Target: a mean nearest-neighbour distance of 1.84 Å, within 0.01 Å. Candidates: 10 crystals that contain silicon. Method: PET-OMAD-S in UPET 0.3.1, one calculation at a time. The mean atomic mass of each candidate is already known:

| candidate | structure | mean atomic mass (u) |
|---|---|---|
| ZrCuSi2 | P4/nmm | 52.73 |
| TaWSi4 | Cmmm | 79.52 |
| Ca4SiIBr3 | P-43m | 61.67 |
| ZrTaSi2 | P2_1/m | 82.09 |
| Mg3Si2SnN6 | P31m | 27.65 |
| NbW2Si6 | C222 | 69.90 |
| IrSi | CsCl type | 110.15 |
| HfV4Si3 | I4/mcm | 58.31 |
| ZrWSi2 | Pmmm | 82.81 |
| Si3Ge4Sn | Pmm2 | 61.69 |

For crystals that contain silicon, a higher mean atomic mass mostly goes with a larger mean nearest-neighbour distance. We use this to pick the next candidate.

The search begins with ZrCuSi2, whose mean nearest-neighbour distance is 2.53 Å.

The last result is too high. So a crystal with a lower mean atomic mass is next: Mg3Si2SnN6, with 27.65 u. It gives 1.84 Å.

Mg3Si2SnN6 gives 1.84 Å. This meets the target of 1.84 Å. The search took two runs.